Screening films that contain zinc for a target surface energy

This memo tracks a search over 12 films that contain zinc. Target surface energy: 0.445 J/m², within 0.050 J/m². Runs use r2SCAN in the unnamed plane-wave code, one crystal at a time. Earlier runs already give the mean nearest-neighbour distance for all candidates. See the table.

```
candidate,crystal structure,film,mean nearest-neighbour distance (Å)
Zn2GaNO2(100),Cmc2_1,14.4 Å,1.91
ZrZnN2(11-20),P3m1,9.8 Å,1.97
Ti2ZnSn(110),Pmmm,11.8 Å,2.80
Zn2BeTeSe2(11-20),P3m1,6.0 Å,2.32
ZnGeO3(001),Pnma,10.0 Å,1.90
HgZnTe2(11-20),R3m,8.9 Å,2.66
MgZnTe2(110),I-42d,6.7 Å,2.63
Mg2ZnCd2S5(100),Imm2,6.0 Å,2.39
CaZnO2(11-20),R-3m,4.8 Å,2.12
Zn2SeS(11-20),P3m1,9.9 Å,2.33
ZnSnO3(001),C2/m,17.6 Å,1.95
MgZn2O3(010),Imm2,14.7 Å,1.94
```

For films that contain zinc, earlier results show a trend: those with a larger mean nearest-neighbour distance mostly have a lower surface energy. The search uses this.

First candidate: ZnSnO3(001). Its surface energy is 0.788 J/m².

Too high, so we look for a larger mean nearest-neighbour distance. CaZnO2(11-20) has 2.12 Å. It gives 1.597 J/m².

CaZnO2(11-20) went the wrong way. So the mean nearest-neighbour distance is not all that counts. We go on. Because the result is too high, a candidate with a larger mean nearest-neighbour distance followed, namely HgZnTe2(11-20) with 2.66 Å. The calculated value is 0.186 J/m².

A straight line through the last two results puts the target at a mean nearest-neighbour distance of about 2.56 Å. Of those left, MgZnTe2(110) comes nearest (2.63 Å). It gives 0.365 J/m².

The value falls short. A crystal with a smaller mean nearest-neighbour distance should help. Zn2SeS(11-20), at 2.33 Å, gives 0.429 J/m².

That matches the target of 0.445 J/m². This is the crystal sought.